The aim is to find, among 9 sheets that contain tantalum, one with a work function of 5.668 eV, within 0.060 eV. Candidates are calculated one by one with PBE in CP2K 2026.2.

For each candidate, the mean nearest-neighbour distance from earlier calculations is as follows:

| candidate | mean nearest-neighbour distance (Å) |
|---|---|
| TaTe2 | 2.82 |
| TaNbPdSe6 | 2.56 |
| TaMoSe2S2 | 2.48 |
| Ta2Nb2Te4SeS3 | 2.58 |
| TaInPCl | 2.53 |
| TaNbPdS6 | 2.42 |
| TaNbSb2S8 | 2.50 |
| Ta2SiTe2 | 2.66 |
| Ta4MoS10 | 2.45 |

In earlier results for sheets that contain tantalum, those with a larger mean nearest-neighbour distance mostly have a smaller work function. The choice of candidate follows this trend.

The search starts with TaTe2, which gives 4.327 eV. Too low, so the search moves to a smaller mean nearest-neighbour distance and takes Ta2Nb2Te4SeS3 (2.58 Å), which yields 5.146 eV. By a linear estimate from the last two results, the target lies near a mean nearest-neighbour distance of 2.43 Å. The closest candidate left is TaNbPdS6 (2.42 Å), which yields 5.657 eV. The search ends here. This crystal meets the target of 5.668 eV.